## Screening crystals that contain germanium for a specified mean nearest-neighbour distance

Which of 11 crystals that contain germanium has a mean nearest-neighbour distance of 2.36 Å, within 0.03 Å? To find out, the mean nearest-neighbour distance was calculated for one candidate after another with LDA in GPAW.

The following table lists the known mean atomic mass of each candidate.

<table>
<tr><th>candidate</th><th>mean atomic mass (u)</th></tr>
<tr><td>Si2GeO6 (C222)</td><td>25.0</td></tr>
<tr><td>Sc2GeTe2Se2 (I-4m2)</td><td>82.2</td></tr>
<tr><td>GeSn5C6 (P31m)</td><td>61.5</td></tr>
<tr><td>CoGe (P2_13)</td><td>65.8</td></tr>
<tr><td>GePbO4 (Cmmm)</td><td>57.3</td></tr>
<tr><td>LaRhGe3 (I4mm)</td><td>91.9</td></tr>
<tr><td>Ge3SeS2 (P-3m1)</td><td>60.2</td></tr>
<tr><td>Hf2SiGeS2 (P-4m2)</td><td>87.0</td></tr>
<tr><td>Ge5SnN8 (R-3m)</td><td>42.4</td></tr>
<tr><td>Si3Ge4C (Pm)</td><td>48.3</td></tr>
<tr><td>Si5Ge (C2/m)</td><td>35.5</td></tr>
</table>

Earlier results for crystals that contain germanium show that those with a higher mean atomic mass mostly have a larger mean nearest-neighbour distance, and this was used to guide the choice of candidates.

The search started with Hf2SiGeS2, giving a mean nearest-neighbour distance of 2.58 Å. The value is above the target, so the next candidate has a lower mean atomic mass. This is CoGe (65.8 u), which gives 2.34 Å. As this falls within the tolerance, this crystal is the one sought, and no further crystals were examined.